The biaxial strain in the (001) plane is varied until the density of TiPtSi (Pnma), calculated with r2SCAN in the unnamed code, lies within 0.020 g/cm³ of 10.069 g/cm³. The choice is limited to -0.8, 0, +0.8 and +1.6 %, since runs are possible only there.

Starting at 0 %, the value is 10.173 g/cm³. The value so far is too high. Since stretching a crystal usually lowers its density, the next setting is +1.6 %, which gives 9.963 g/cm³.

By a straight line through the last two points the target lies at about +0.79 %. The run at +0.8 %, nearest to it, gives 10.066 g/cm³. This meets the target: at +0.8 % the value is 10.066 g/cm³, found after three runs.